### Picking a crystal by its band gap from crystals of space group R3

The task is to find, among 13 crystals of space group R3, a crystal whose band gap is 0.92 eV within 0.10 eV. I run LAK in VASP for one candidate after another. For the structures themselves I relied on a prior relaxation with PBE. I list the known mean atomic mass for each candidate here.

```
candidate,mean atomic mass (u)
Mg2TiGeO6,26.5
Mg2HfGeO6,39.6
Mg2ZrGeO6,30.8
ScGaBi2O6,62.9
Ag6BiSbSe6,103.7
Nb2Ag2Se3O3,68.6
GaIn3O6,51.0
Sc2AlBiO6,42.2
LuAlGa2O6,43.7
Al3BiO6,38.6
AlInO3,38.0
ScAlGaInS6,44.9
Pt3PO4F3,67.0
```

To pick candidates, I rely on what earlier results show for crystals of space group R3: those with a higher mean atomic mass mostly have a smaller band gap.

For Nb2Ag2Se3O3, the first candidate, I get a band gap of 0.00 eV. I need a higher value, so I go to a crystal with a lower mean atomic mass. For GaIn3O6, with 51.0 u, I get 2.02 eV. The last two results, joined by a straight line, point to a mean atomic mass of about 60.6 u. I pick ScGaBi2O6, the nearest remaining candidate with 62.9 u, which gives 3.62 eV. Against the rule of thumb, ScGaBi2O6 takes me further from the target. The mean atomic mass alone does not decide the result, and I go on. Since the value is too high, I move to Pt3PO4F3, whose mean atomic mass is higher at 67.0 u. The result is 0.98 eV. It matches the target of 0.92 eV within the tolerance, so this is the crystal I was looking for.